The task is to find, among 12 germanium-doped crystals that contain nitrogen, a crystal whose substitution energy is 0.672 eV. A deviation of 0.100 eV is allowed. The calculations use PBE in VASP, one crystal after another. Each candidate's change in volume per atom is known from earlier calculations and is shown in the table.

| candidate | crystal structure | defect | change in volume (%) |
|---|---|---|---|
| Al4GaInN6 | P3m1 | Ge-doped, cell of 36 atoms | 1.20 |
| Ga6AsN5 | P31m | Ge-doped, cell of 36 atoms | 0.96 |
| Al2PN | P3m1 | Ge-doped, cell of 36 atoms | 1.82 |
| Si2N2O | Cmc2_1 | Ge-doped, cell of 30 atoms | 1.31 |
| Al2GaInN4 | I-4 | Ge-doped, cell of 32 atoms | 1.42 |
| ScInN2 | P-3m1 | Ge-doped, cell of 36 atoms | −1.37 |
| AlN | zinc blende | Ge-doped, cell of 54 atoms | 0.23 |
| Sc3GaN4 | R-3m | Ge-doped, cell of 32 atoms | −0.47 |
| Y2ScInN4 | I-4m2 | Ge-doped, cell of 32 atoms | 0.02 |
| Al3Ga3PN5 | P3m1 | Ge-doped, cell of 36 atoms | 0.90 |
| ScAlN2 | R-3m | Ge-doped, cell of 28 atoms | 0.31 |
| Nb3Ga3N8 | Pm | Ge-doped, cell of 28 atoms | −0.15 |

To choose, we look at earlier results for germanium-doped crystals that contain nitrogen. There, a higher substitution energy mostly goes with a larger change in volume per atom. For Ge-doped Y2ScInN4, the first candidate, we get 0.863 eV. We are too high. A crystal with a smaller change in volume per atom should help. Ge-doped Nb3Ga3N8 has −0.15 % and gives 0.955 eV. For Ge-doped Nb3Ga3N8 the value moved the wrong way. The rule of thumb fails here. The change in volume per atom alone does not decide the result. We continue. We are too high. A crystal with a smaller change in volume per atom should help. Ge-doped Sc3GaN4 has −0.47 % and gives 0.977 eV. The value for Ge-doped Sc3GaN4 went away from the target. The change in volume per atom is clearly not the only factor. The search continues. We are too high. A crystal with a smaller change in volume per atom should help. Ge-doped ScInN2 has −1.37 % and gives 0.605 eV. This is the crystal sought. We found it after four runs.